The aim is the biaxial strain in the (110) plane at which CsKAgBiBr6 (F-43m) has a volume per atom of 35.021 Å³ (tolerance 0.050 Å³). Runs were done with PBEsol in VASP 6.6.1. Only 0, +0.75, +1.5 and +2.25 % can be run, and nothing in between.

A first run at +0.75 % yields 34.931 Å³.

The value so far is too low. Since stretching a crystal usually gives it more volume, the next setting to try is +1.5 %, which gives 35.177 Å³.

Neither +0.75 % nor +1.5 % gets within the tolerance, although the two are neighbours and their results enclose 35.021 Å³. Closest: +0.75 % (34.931 Å³). If the value varied linearly between them, the target would be reached at about +1.02 %.